# Searching among crystals of space group P-3m1 that contain sulfur for a chosen maximum atomic spin moment

Using GPAW with PBE, we calculate the maximum atomic spin moment of 9 crystals of space group P-3m1 that contain sulfur one at a time, until one reaches 1.802 μB within 0.090 μB. Before starting, it helps to recall the volume per atom of the candidates, known from earlier calculations:

| candidate | volume per atom (Å³) |
|---|---|
| TiFeS2 | 14.526 |
| Ti3CrFe4S8 | 14.534 |
| TiCrS2 | 14.810 |
| CrFeS2 | 14.776 |
| NaVS2 | 18.345 |
| ZrVPb2S6 | 24.557 |
| Ba2ZrVS6 | 24.081 |
| CrAuS2 | 17.442 |
| Sr2ZrVS6 | 23.037 |

For crystals of space group P-3m1 that contain sulfur, earlier results suggest a simple trend: the volume per atom and the maximum atomic spin moment tend to move in opposite directions, so a larger volume per atom mostly means a smaller maximum atomic spin moment. We let this trend guide the search.

The calculation for Ba2ZrVS6 comes first and gives 0.504 μB. That lies below the target, so we look for a smaller volume per atom. The choice is NaVS2, whose volume per atom is 18.345 Å³, and the result is 1.786 μB. This is close enough to the target, so we have found the crystal in question.